## Search over strain along [100] under uniaxial stress for a set density of PbCl2 (Pnma)

Question: at which strain along [100] under uniaxial stress does the density of PbCl2 (Pnma) reach 5.72 g/cm³, within 0.01 g/cm³? Calculations with r2SCAN in the unnamed code are used to find out. Calculations are limited to -1.6, -0.8, 0, +0.8 and +1.6 %.

Run 1, at 0 %, yields 5.76 g/cm³. Current value too high. As stretching a crystal usually lowers its density, +1.6 % is the setting to try now. It gives 5.72 g/cm³. This meets the target of 5.72 g/cm³. Search ends.